# Step by step: choosing the pressure for a wanted density in Sr2TiPbO6 (P4/mmm)

The task was to find the pressure that brought the density of Sr2TiPbO6 (P4/mmm) to 6.57 g/cm³, within 0.01 g/cm³. Each run was a PBEsol calculation done in CP2K. We restricted ourselves to 0, 1.5, 3 and 6 GPa, because no calculations could be carried out at any other setting.

We started at 0 GPa and got 6.31 g/cm³. We were too low at this stage. Since pressure raises the density, we moved to 3 GPa, on the side that should correct this. That run gave 6.45 g/cm³.

A linear estimate from the last two runs put the target near 5.6 GPa. We used 6 GPa, the closest setting we could take, and obtained 6.57 g/cm³. Since this was close enough to the target of 6.57 g/cm³, no further runs were needed.

For reference, every run from the steps above is collected here in the order it was carried out.

```
pressure (GPa)  density (g/cm³)
0                          6.31
3                          6.45
6                          6.57
```